Picking one of the crystals of four elements by its formation energy

The search runs over 9 crystals of four elements. The target formation energy is -1.7582 eV/atom, within 0.0700 eV/atom. One candidate at a time gets a MACE-MPA-0+D3(BJ) calculation in MACE 0.3.16.

We start from what earlier calculations give us. That is the mean nearest-neighbour distance of every candidate, listed below.

| candidate | mean nearest-neighbour distance (Å) |
|---|---|
| Al8Te2Se3S3 (P3m1) | 2.45 |
| YIn2Cu3O6 (C2/m) | 1.94 |
| Na3TaNb2O9 (Amm2) | 2.04 |
| HfPtSnS6 (Cm) | 2.47 |
| Ca2InSbO6 (P4/mmm) | 2.13 |
| ScBiS2O (P4/nmm) | 2.41 |
| Ca3AsPO8 (R3m) | 1.78 |
| In2CdSnO6 (P-3m1) | 2.13 |
| ZrSiN2O (Cc) | 1.73 |

For crystals of four elements, a larger mean nearest-neighbour distance mostly goes with a higher formation energy. That is what earlier results show. So it guides which candidate we pick.

1. We start with Ca2InSbO6. The result is -2.2073 eV/atom.
2. Below target. We go to ScBiS2O, with its larger mean nearest-neighbour distance of 2.41 Å, and get -1.7325 eV/atom.

That is close enough to the target. This crystal is the one, and it took two runs to find.